### The lattice parameter a of Sb2PI (P3m1) as a function of pressure

Goal: a lattice parameter a of 3.9603 Å for Sb2PI (P3m1), within 0.0060 Å, by choice of pressure. The runs are done with r2SCAN+D3(BJ) in the unnamed plane-wave code. The calculations can be set up for the following settings and no others: 0, 1.5, 3, 4.5 and 6 GPa.

The first run, at 6 GPa, gives 3.8358 Å.

So far the result is too low. We know that pressure usually shortens the lattice parameters. This points to 3 GPa as the next setting, which gives 3.8952 Å.

From the last two runs, a linear estimate gives roughly -0.3 GPa. The nearest setting is 0 GPa, with a result of 3.9582 Å.

This meets the target of 3.9603 Å within the tolerance, and the search stops.